Target for Sn3PbSe4 (Pm-3m): a lattice parameter a of 6.0468 Å, within 0.0100 Å. I change the share of Se replaced by S and calculate each setting with PET-OMat-S in UPET 0.3.1. Runs are possible at 0, 25, 50, 75 and 100 % and at no other setting.

First setting tried: 0 %. Result: 6.1026 Å.

My starting point was already at the end of the range, and the result there was too high. That leaves only one direction to go, so the next run was 25 %, which gave 6.0529 Å.

That matches 6.0468 Å within tolerance. Done.